The question addressed here is what pressure gives Si3Sn (P3m1) a lattice parameter c of 6.6195 Å, allowing a deviation of 0.0040 Å. It is answered by calculations with PBEsol in VASP. The setting may take the values 0, 1, 2 and 3 GPa and no others.

At 3 GPa, the initial calculation yields 6.5965 Å.

So far the value is too low. It is known that pressure usually shortens the lattice parameters. The search therefore continues with 1 GPa, and the result is 6.6447 Å.

From a linear estimate based on the last two runs, about 2.0 GPa is expected to give the target. The calculation is therefore run at 2 GPa and returns 6.6197 Å.

As this lies within the tolerance around the target value, 6.6195 Å, the search stops here after three runs.